# Tuning the distance to the site's neighbours of Co3IrSi4 (R3) by share of Si replaced by Ge

Using the unnamed code with r2SCAN, runs at several values of the share of Si replaced by Ge are made until the distance to the site's neighbours of Co3IrSi4 (R3) is within 0.0003 Å of 2.6209 Å. Runs are available only at the following settings: 0, 6.25, 12.5 and 25 %.

At 6.25 %, the starting point, the result is 2.6200 Å. The value is below the target, and a single run cannot tell the direction. A second run at 25 % gives 2.6231 Å. The last two runs, joined by a straight line, give an estimate of about 11.7 %. The next run therefore goes to 12.5 %, the nearest available setting, giving 2.6207 Å. This result is close enough to the target of 2.6209 Å, and the search stops after three runs.